# Search among sulfur-doped crystals that contain arsenic for a crystal with the wanted substitution energy

This search looks for a crystal with a substitution energy of -0.91 eV, within 0.03 eV, among 12 sulfur-doped crystals that contain arsenic. Each candidate in turn gets a PET-OMAD-S calculation in UPET 0.3.1.

The table below collects the change in volume per atom of the candidates from earlier calculations.

```
candidate,crystal structure,defect,change in volume (%)
Al2AsP,R3m,"S-doped, cell of 28 atoms",-0.29
NaMgAs,P4/nmm,"S-doped, cell of 24 atoms",0.24
Ga2In5As5P2,R3m,"S-doped, cell of 42 atoms",0.26
Al3GaAs2N2,R3m,"S-doped, cell of 32 atoms",4.71
GaInSbAs,P3m1,"S-doped, cell of 36 atoms",0.35
In4As3P,Pmm2,"S-doped, cell of 32 atoms",-0.29
Ga3As2P,Imm2,"S-doped, cell of 30 atoms",0.29
Al5AsP4,R3m,"S-doped, cell of 40 atoms",-0.83
Nb2AsP,Imm2,"S-doped, cell of 36 atoms",-0.73
Ga2SbAs,P3m1,"S-doped, cell of 36 atoms",-0.02
Ca2AsCl,P3m1,"S-doped, cell of 36 atoms",-0.27
AgAsPI,Pmm2,"S-doped, cell of 32 atoms",0.27
```

For sulfur-doped crystals that contain arsenic, earlier results indicate that the change in volume per atom and the substitution energy mostly rise together. The search therefore picks candidates by their change in volume per atom.

1. The first candidate is S-doped Al5AsP4, with a substitution energy of -1.06 eV.
2. Since the value is too low, the next choice is S-doped Al2AsP, with a larger change in volume per atom of -0.29 %. The calculation returns -0.55 eV.
3. We next calculate S-doped Nb2AsP, whose change in volume per atom of -0.73 % lies nearest to the estimate of about -0.67 % from a straight line through the last two results. It gives -0.93 eV.

This meets the target of -0.91 eV, and the search stops after three runs.